Using PBE in Quantum ESPRESSO, I search for the biaxial strain in its plane that gives TaWS4 (single layer) a density of states near the Fermi level of 0.373 states/eV per atom, with a tolerance of 0.005 states/eV per atom. Only the following settings can be used for a run: -3, -1.5, 0, +1.5 and +3 %.

At 0 %, the first calculation yields 0.407 states/eV per atom. Too high so far. I need a second point to see the direction, and the run at -1.5 % gives 0.438 states/eV per atom. From the last two runs, a linear estimate gives roughly +1.6 %. I use +1.5 %, as close as the settings allow, and get 0.388 states/eV per atom. A linear estimate from the last two runs puts the target near +2.4 %, so I run at +3 %, the closest setting available. It gives 0.375 states/eV per atom. That is within the tolerance, so the search stops here.